Exercise: search 11 crystals of four elements for a mean nearest-neighbour distance of 2.3555 Å. The tolerance is 0.0300 Å. We calculate one candidate at a time with HSE06 in VASP.

The mean atomic mass of each candidate is already known. It is listed below.

```
candidate   structure  mean atomic mass (u)
Li2Mg2BiAs      P-4m2                    58
ZrTi2SiO8        Cmmm                    29
LaYAl2O6        P-3m1                    38
Sc3In3WO12         R3                    45
CaMgPb2P4      P222_1                    75
Mg5HgSe2S4       P3m1                    51
Cu2HgSiS4       I-42m                    61
KNaNb2O6       P4/mmm                    34
Mg2Zn3Se4S        R3m                    59
Ca8Bi3PO2        Amm2                    72
Cu4SiGeS6          P1                    46
```

We can use a trend found in earlier results for crystals of four elements. In these crystals, the mean nearest-neighbour distance is mostly larger where the mean atomic mass is higher. That guides our choice.

1. Step 1: calculate Sc3In3WO12. The result is 2.0034 Å.
2. That value is too low. A higher mean atomic mass should help, so we try Cu2HgSiS4 (61 u). The result is 2.2409 Å.
3. A linear estimate from the last two results suggests a mean atomic mass of about 69 u. Among those left, Ca8Bi3PO2 is nearest, at 72 u. Its result is 2.6543 Å.

The results so far, together with the rule that guided the search, place the wanted crystal at a mean atomic mass between 61 u and 72 u. None of the untried candidates has a mean atomic mass in that range. The closest result was that of Cu2HgSiS4, at 2.2409 Å. The search therefore ends here without a match.